**Selecting from crystals of three elements by formation energy**

Which of 11 crystals of three elements has a formation energy of -0.6524 eV/atom, within 0.0800 eV/atom? The formation energy is calculated for one candidate at a time with LDA in VASP.

The mean atomic mass, already known, is listed for each candidate below.

| candidate | structure | mean atomic mass (u) |
|---|---|---|
| Re3MoO12 | Cmmm | 52.91 |
| MnPdGe | P-62m | 78.00 |
| Sc4AlN5 | C2/m | 27.68 |
| YGa5N6 | P3m1 | 43.46 |
| Zn5CdSe6 | P3m1 | 76.09 |
| ScGaO3 | R32 | 32.54 |
| MgGeN2 | Pna2_1 | 31.24 |
| In4SeS5 | C2 | 69.86 |
| CdPbSe2 | R3m | 119.39 |
| NbWMo2 | P2/m | 117.16 |
| Sc3Ga2N5 | I4/mmm | 34.43 |

Guiding the choice is a trend seen in earlier results for crystals of three elements: a higher mean atomic mass mostly goes with a higher formation energy. The first candidate is MnPdGe, with a formation energy of -0.1820 eV/atom. This is too high, so a crystal with a lower mean atomic mass comes next: Re3MoO12, whose mean atomic mass is 52.91 u. It gives -2.0343 eV/atom. Linear estimate from the last two results: a mean atomic mass of about 71.63 u. Nearest among those left is In4SeS5 with 69.86 u. Its result is -0.6297 eV/atom. The target of -0.6524 eV/atom is met within the tolerance by this crystal, and no further candidates are needed.